For Cu12SiGeSn2 (Fmm2), the question is which biaxial strain in the (010) plane yields a volume per atom of 13.392 Å³, within 0.006 Å³. The answer is sought through MACE-MPA-0 calculations performed with MACE. Results can be obtained at -3, -2, -1 and 0 %. Intermediate or additional settings are not available.

A first calculation is made at −3 %, with the result 13.334 Å³.
At this stage the result is too low. It is known that stretching a crystal usually gives it more volume. The search therefore moves to −1 %, where the value is 13.391 Å³.
The value is sufficiently close to the target of 13.392 Å³, and the search is complete after two runs.